Among 12 crystals that contain nickel, I'm looking for one whose elastic constant C12 comes to 133 GPa, within 5 GPa. Method: PBE in Quantum ESPRESSO, one candidate per run.

The table lists the formation energy of each candidate, known from previous calculations.

```
candidate     structure  formation energy (eV/atom)
HfNiF6            Fm-3m                     -3.0129
Al2NiRu          P4/mmm                     -0.6914
InNi          CsCl type                     -0.0787
Al3Ni        Cu3Au type                     -0.2116
NiW3         Cu3Au type                      0.1831
AlNi3        Cu3Au type                     -0.4350
MgNi3C            Pm-3m                     -0.1664
NiCuSn           I4/mmm                     -0.0939
Hf2NiRu         Heusler                     -0.5525
NiH           rock salt                     -0.0370
HfNiPb     half-Heusler                     -0.3028
NiRuSi     half-Heusler                      0.0656
```

For crystals that contain nickel, previous results show the elastic constant C12 is mostly higher where the formation energy is higher. We use this to pick the next candidate.

I started with NiW3, which gives an elastic constant C12 of 251 GPa.

That's too high, so next is a crystal with a lower formation energy: Al2NiRu, at -0.6914 eV/atom. It gives 130 GPa.

So this crystal is the one, and no further candidates need checking.